# Strain normal to the plane of GaAs (wurtzite) as a function of biaxial strain in the (0001) plane

The biaxial strain in the (0001) plane is sought at which the strain normal to the plane of GaAs (wurtzite) comes to 1.377 %, to within 0.100 %. Runs use GFN1-xTB with tblite 0.8.0. The entries for this crystal cover -3, -1.5, +1.5 and +3 % and no other settings.

First run: +3 %, giving -1.334 %. The value so far is too low. Since a crystal that is stretched in a plane usually gets thinner across it, the next run uses -1.5 %, which gives 0.678 %. The last two results, joined by a straight line, point to about -3.1 %. At -3 %, the nearest setting, the result is 1.446 %. The result meets the target of 1.377 % within the tolerance. The search is complete.

The table below gives every run in the order it was made.

```
strain (%)  normal strain (%)
3                      -1.334
-1.5                    0.678
-3                      1.446
```